Here we search for the biaxial strain in the (010) plane that gives Si5GeP8 (Pm) a volume per atom of 22.022 Å³, with a tolerance of 0.100 Å³, by running SevenNet-0 calculations in SevenNet. Runs are available at -3, -1.5, 0, +1.5 and +3 % and at no other settings.

We start at 0 % and get 21.250 Å³.

The value so far is too low. We know that stretching a crystal usually gives it more volume, so the next setting to try is +3 %. It gives 22.198 Å³.

With the target between the runs at 0 % and +3 %, the natural next step is +1.5 %. There we obtain 21.718 Å³.

The search ends without a match. The settings +1.5 % and +3 % sit next to each other, and the target of 22.022 Å³ falls between their results, yet both miss the tolerance. Of the two, +3 % comes closest with 22.198 Å³. If we draw a straight line between the two results, it meets the target at roughly +2.4 %.